Target: a mean nearest-neighbour distance of 2.5431 Å, within 0.0200 Å, among 12 crystals that contain iron. Calculations run one candidate at a time, with PBE in VASP 6.6.1.

The table gives the mean atomic mass of each candidate, known in advance.

```
candidate     structure  mean atomic mass (u)
LaFe2P2          I4/mmm                    63
BaFeCuAs2         I-4m2                    81
Fe3Co4Ni2Si3      P-3m1                    50
MnFe2Co3         P4/mmm                    57
FeNi2Pt            P3m1                    92
FeCo               Amm2                    57
Al2FeCo         Heusler                    42
ScFe2BiO6            R3                    46
Fe4Pd3             R-3m                    78
FePtSe2           P-3m1                   102
ScFe3O6              R3                    31
FeMo             P4/mmm                    76
```

Guide for the choice: in earlier results for crystals that contain iron, mean atomic mass and mean nearest-neighbour distance mostly rise together, a higher mean atomic mass with a larger mean nearest-neighbour distance.

The search begins with ScFe2BiO6, whose mean nearest-neighbour distance is 2.0164 Å. That is below the target, so the next candidate should have a higher mean atomic mass: FePtSe2, whose mean atomic mass is 102 u. It gives 2.6231 Å. A linear estimate from the last two results points to a mean atomic mass near 95 u. The closest remaining candidate is FeNi2Pt, at 92 u, which gives 2.5297 Å. Close enough to 2.5431 Å, so this crystal is the one looked for.